Question: which of 16 crystals of space group C2/m that contain nickel reaches a transverse speed of sound of 3.034 km/s, within 0.030 km/s? I compute candidates one by one using MEAM in LAMMPS. Known volumes per atom from earlier calculations, one per candidate:

```
candidate  volume per atom (Å³)
NiCu6                    11.665
Co3Ni2                   11.037
Ni5Pd2                   12.225
CoNi2                    10.986
CoNi5                    10.966
Ni4Pt3                   12.825
MnCoNi6                  11.148
Fe2Co4Ni                 11.329
Ni5Pd                    11.697
Fe5Ni                    11.698
CoNi6                    10.953
Ni4Pd                    11.831
FeNi4                    11.186
MnFeNi2                  11.560
NiPd                     13.079
Fe3CoNi8                 11.237
```

For crystals of space group C2/m that contain nickel, earlier results show volume per atom and transverse speed of sound mostly moving in opposite directions: a larger volume per atom usually means a lower transverse speed of sound. I pick candidates accordingly. I start with Ni4Pt3, which gives 2.134 km/s. The result is below the target. Next is CoNi2, whose volume per atom is smaller at 10.986 Å³. It gives 3.226 km/s. A straight line through the last two results puts the target at a volume per atom of about 11.309 Å³. Of those left, Fe2Co4Ni comes nearest (11.329 Å³), and it gives 2.883 km/s. Drawing a straight line through the last two points, I expect the target at a volume per atom of roughly 11.178 Å³. I pick FeNi4 (11.186 Å³) and get 3.045 km/s. It matches the target of 3.034 km/s, and I stop after four runs.